## A search of elemental crystals for a prescribed Fermi velocity

For 12 elemental crystals, the Fermi velocity is not yet known. The crystal that reaches 12.4 ×10⁵ m/s, within 0.5 ×10⁵ m/s, is located by calculating the candidates successively with vdW-DF-cx in SIESTA 5.4.2.

The table below gives, for each candidate, the volume per atom obtained in earlier calculations.

```
candidate,structure,volume per atom (Å³)
Si,Pm-3m,16.411
Ni,fcc,10.540
Ti,hcp,16.895
Ir,fcc,14.193
Sn,I4_1/amd,27.946
S,Cmmm,16.924
Te,Pm-3m,32.433
Nb,fcc,18.261
Os,hcp,14.019
Si,I4_1/amd,15.525
W,bcc,15.886
Bi,Pm-3m,33.878
```

Within elemental crystals, earlier calculations show that a higher Fermi velocity mostly accompanies a larger volume per atom. Candidates are chosen with this in mind.

The first calculation concerns W, and the result is 8.3 ×10⁵ m/s.

This is too low, so a crystal with a larger volume per atom is taken next: Nb, whose volume per atom is 18.261 Å³. It gives 5.2 ×10⁵ m/s.

Against the expected tendency, Nb lies further from the target. Evidently the volume per atom does not determine the result alone. The search proceeds. A larger volume per atom is called for, as the last value was too low. For Te, with a volume per atom of 32.433 Å³, the calculation gives 15.7 ×10⁵ m/s.

A straight line through the preceding two results points to a volume per atom of about 27.979 Å³. The candidate nearest this value is Sn (27.946 Å³), for which 12.8 ×10⁵ m/s is obtained.

This crystal therefore meets the requirement, and the search ends.